So for Nb2CN (R-3m), we're looking for the strain along [0001] under uniaxial stress where the maximum zone-centre phonon frequency without LO shift comes out at 613 cm⁻¹, within 1 cm⁻¹. The runs are PET-MAD-S 1.6, done in UPET 0.3.1. We can't pick any setting we like. We can run at -0.8, 0, +0.8 and +1.6 %, and only there.

We start at +1.6 %. That gives 606 cm⁻¹. The first run used the extreme setting. Its value came out too low. That leaves one direction. We try +0.8 % and get 610 cm⁻¹. Draw a straight line through the last two runs. It hits the target at about +0.20 %. The nearest setting we can use is 0 %. There we get 614 cm⁻¹. That is close enough to 613 cm⁻¹. The search is done after three runs.